This memo tracks a search: for CaInH2N (P-6m2), what pressure brings the density to 3.14 g/cm³ within 0.02 g/cm³? Each run uses rev-vdW-DF2 in Quantum ESPRESSO 7.5. We can run the calculations at 0, 1, 2 and 3 GPa and at no other settings.

First up is 0 GPa, giving 2.79 g/cm³. So far the result is too low. We know that pressure raises the density, so that points to 2 GPa as the next setting. It gives 3.15 g/cm³.

That is inside the tolerance, so the search stops here after two runs. For the record, an interpolation between runs puts exactly 3.14 g/cm³ at about 1.94 GPa.